Among 12 crystals that contain tantalum, which one has an elastic constant C11 of 220.8 GPa (within 10.0 GPa)? We compute candidates singly with PET-OMat-S in UPET.

From earlier calculations we already know the formation energy of every candidate. The table collects these values.

```
candidate,formation energy (eV/atom)
Zr2TaC2 (P6_3/mmc),-0.672
TiTaCo6 (P4/mmm),-0.255
TaNbCrN3 (P3m1),-0.774
Ta2NbVSi2 (P3m1),0.026
Ta2WC3 (I4/mmm),-0.327
TaNb2N3 (P-6m2),-1.165
TaMo2CN2 (P3m1),-0.548
HfTa3C4 (P4/mmm),-0.746
TaSnS8 (P422),-0.260
TiTaCo2 (P4/mmm),-0.280
TaAlGa2 (I-4m2),-0.237
TiTa2Mo3 (P4/mmm),-0.127
```

Among crystals that contain tantalum, a higher formation energy mostly goes with a lower elastic constant C11, according to earlier results. This guides our choice of candidates.

HfTa3C4 comes first. Its elastic constant C11 is 529.2 GPa. The value lies above the target, so the next candidate has a higher formation energy: TiTa2Mo3 at -0.127 eV/atom, giving 294.0 GPa. That is too high, so we take a crystal with a higher formation energy: Ta2NbVSi2, with 0.026 eV/atom. It gives 217.5 GPa. Ta2NbVSi2 meets the target with 217.5 GPa, after three runs.